We ask at which pressure the lattice parameter a of WSi2 (I4/mmm) reaches 3.145 Å, within 0.003 Å. We answer this with rSCAN calculations in VASP 6.6.1. Calculations are available only at 0, 5, 10 and 15 GPa.

We start at 5 GPa. This gives 3.186 Å.

The current result is too high. It is known that pressure usually shortens the lattice parameters. This points to 15 GPa, which yields 3.146 Å. The search is complete after two runs, as this result lies within the tolerance.